Which of 11 crystals of space group P2 has a band gap of 2.22 eV, within 0.07 eV? The band gap is calculated with r2SCAN in GPAW, one candidate at a time. Structures used here were relaxed beforehand with PBE+D3(BJ).

Each candidate's mean atomic mass is known in advance and listed below.

```
candidate   mean atomic mass (u)
TaSbCl8                     58.6
YTaBr8                      90.9
YTaCl8                      55.3
TaAsCl8                     53.9
ZrHfI8                     128.5
ZrHfBr4Cl4                  73.1
ZrHfBr8                     90.9
YTaBr4Cl4                   73.1
ZrHfCl8                     55.3
HfSnCl8                     58.1
HfSnI8                     131.2
```

Among crystals of space group P2, earlier results show that a higher mean atomic mass mostly goes with a smaller band gap, and the choice follows this.

For TaAsCl8, the first candidate, the band gap is 2.50 eV. With the value too high, TaSbCl8 is tried next for its higher mean atomic mass of 58.6 u. Result: 2.20 eV. With a result matching 2.22 eV, this crystal is the one looked for. It took two runs.